The question here is at which biaxial strain in the (001) plane the volume per atom of PbTiO3 (P4mm) reaches 12.530 Å³, within 0.020 Å³. We'll answer it with vdW-DF-C09 calculations in SIESTA. Keep in mind that the choices are 0, +1.2, +2.4 and +3.6 %. We can't do a run at any other setting.

The first run, at 0 %, gives 12.254 Å³. So far the result is too low. The physics helps here: stretching a crystal usually gives it more volume. Following that, we pick +1.2 %, which comes out at 12.369 Å³. A straight line through the last two runs hits the target at about +2.9 %. The nearest setting we can use is +2.4 %, which gives 12.538 Å³. That's within the tolerance of the target, so we can stop here.